Looking for the strain along [001] under uniaxial stress that gives AlGa2N3 (Immm) the wanted transverse strain

Goal for AlGa2N3 (Immm): find the strain along [001] under uniaxial stress at which its transverse strain reaches 0.201 %, within 0.020 %. We calculate this with PBEsol in Quantum ESPRESSO. The available settings are limited to -1, -0.5, +0.5 and +1 %, and the answer must be sought among these.

The first run, at +1 %, gives -0.200 %. -0.5 % is the next setting to try, since the current value is too low and a crystal that is stretched in one direction usually shrinks across it. It comes out at 0.103 %. From a straight line through the two latest results, the target should be near -0.99 %. At -1 %, the closest option, the result is 0.208 %. This falls within the tolerance of the target, and the search ends after three runs.

The table below collects the runs above, oldest first.

```
strain (%)  transverse strain (%)
1                          -0.200
-0.5                        0.103
-1                          0.208
```